Selecting from crystals that contain yttrium by density of states near the Fermi level

One candidate at a time, the density of states near the Fermi level of 11 crystals that contain yttrium is calculated with PBEsol in VASP until one lies within 0.06 states/eV per atom of 1.32 states/eV per atom. Structures used here come from an earlier relaxation with PBE.

Already known for all candidates, the mean atomic mass is listed below.

```
candidate,mean atomic mass (u)
LiYAlSi2 (Imm2),35.80
LaY (R-3m),113.91
Y2TiAlO6 (Fm-3m),34.87
YPt2Si2 (P4/nmm),107.05
YGa2 (P6/mmm),76.12
Y2ClF (R3m),58.07
YSc (R-3m),66.93
YTiAl2O6 (P4/mmm),28.67
BaYFeCuO5 (P4mm),47.29
YBe2BrN2 (P-6m2),35.81
Y2Al5In (I4/mmm),53.44
```

Guiding the choice is a trend seen in earlier results for crystals that contain yttrium, where a higher mean atomic mass mostly goes with a higher density of states near the Fermi level.

The first candidate is LiYAlSi2, with a density of states near the Fermi level of 0.47 states/eV per atom. This is too low, so a crystal with a higher mean atomic mass is next: YGa2, with 76.12 u. It gives 0.43 states/eV per atom. Against the rule of thumb, YGa2 takes the result further from the target. The mean atomic mass alone does not decide, and the search goes on. With the result too low, LaY is chosen for its higher mean atomic mass of 113.91 u. It yields 1.30 states/eV per atom. Here the search stops, since this crystal meets the target within the tolerance.